Among crystals of the CsCl type, a crystal with the wanted Drude plasma energy

Which of 12 crystals of the CsCl type has a Drude plasma energy of 4.76 eV, within 0.20 eV? To answer this, we run PBEsol calculations in the unnamed plane-wave code, one candidate at a time.

The following table shows the Fermi velocity of the candidates, which earlier calculations provide.

```
candidate	mean Fermi velocity (×10⁵ m/s)
LuAu	7.280
CaLi	5.385
TiMo	4.298
BaCd	6.327
VW	5.956
BaLi	3.964
AlRu	5.671
LiLu	3.187
TaW	7.211
AuSn	12.485
SrLi	4.585
BePd	6.019
```

To choose the next candidate, I rely on earlier results for crystals of the CsCl type: those with a higher Fermi velocity mostly have a higher Drude plasma energy.

We start with BaLi, whose Drude plasma energy comes out at 3.93 eV.

Because the result is too low, we move to a higher Fermi velocity and choose CaLi (5.385 ×10⁵ m/s). Its result is 5.39 eV.

From a linear estimate based on the last two results, we expect the target near a Fermi velocity of 4.772 ×10⁵ m/s. The nearest remaining candidate is SrLi, at 4.585 ×10⁵ m/s, which yields 4.64 eV.

The search stops here, after three runs, because this crystal meets the target closely enough.